Target: density of Sc2GeTe3Se (Imm2) equal to 5.27 g/cm³ ± 0.01 g/cm³, varying the strain along [010] under uniaxial stress. Method: r2SCAN, run in VASP 6.6.1. The set of permitted settings is restricted to -1.6, -0.8, 0, +0.8 and +1.6 %.

The search begins at +0.8 %, where the value obtained is 5.24 g/cm³. The current result is too low, and stretching a crystal usually lowers its density. The search therefore moves to -0.8 %. Result: 5.32 g/cm³. A straight line through the last two runs reaches the target at about +0.20 %. The nearest available setting is 0 %, which gives 5.27 g/cm³. With this result the target of 5.27 g/cm³ is reached within the tolerance, and the search stops.

A complete record of the runs, in the order carried out, is given below.

| strain (%) | density (g/cm³) |
|---|---|
| 0.8 | 5.24 |
| -0.8 | 5.32 |
| 0 | 5.27 |